**Search over shear strain between [0001] and [11-20] for a target maximum zone-centre phonon frequency without LO shift of Nb3VC2 (P3m1)**

The question is which shear strain between [0001] and [11-20] brings the maximum zone-centre phonon frequency without LO shift of Nb3VC2 (P3m1) to 636.9 cm⁻¹ within 0.6 cm⁻¹. It is answered by runs with PBE in the unnamed code. Runs are possible only at 0, +1.2, +2.4 and +3.6 %.

A first calculation at +2.4 % yields 633.0 cm⁻¹. The value is too low. A single run gives no direction, so the next try is at +3.6 %. The result is 637.3 cm⁻¹. This lies within the tolerance. The search ends after two runs.